Using VASP with r2SCAN, we looked for the pressure at which Ag (R-3m) attains a lattice parameter a of 2.8756 Å, accepting results within 0.0030 Å. Runs are available at 0, 2, 4 and 8 GPa and at no other settings.

At 0 GPa, the starting point, the result is 2.9095 Å. The value so far is too high. Since pressure usually shortens the lattice parameters, the next run moved to 2 GPa, which gave 2.8917 Å. The linear estimate based on the last two runs is about 3.8 GPa. Running at 4 GPa, the nearest setting on offer, gives 2.8754 Å. This is within the tolerance of the target value, so the search ends here after three runs.